Dependence of the volume per atom of ZnCdHgTe3 (P3m1) on strain along [11-20] under uniaxial stress

The aim is to find the strain along [11-20] under uniaxial stress at which the volume per atom of ZnCdHgTe3 (P3m1) reaches 32.181 Å³, within 0.010 Å³. This is determined by calculations with PET-OMAD-S in UPET. Runs are restricted to the settings -0.8, 0, +0.8 and +1.6 %.

At 0 %, the first run yields 32.264 Å³. At this stage the result was too high. It is known that stretching a crystal usually gives it more volume. Accordingly, the search moved to −0.8 %, where the calculated value was 32.179 Å³.

This result lies within the tolerance, and the search ended. Interpolation between the runs places exactly 32.181 Å³ at about −0.781 %.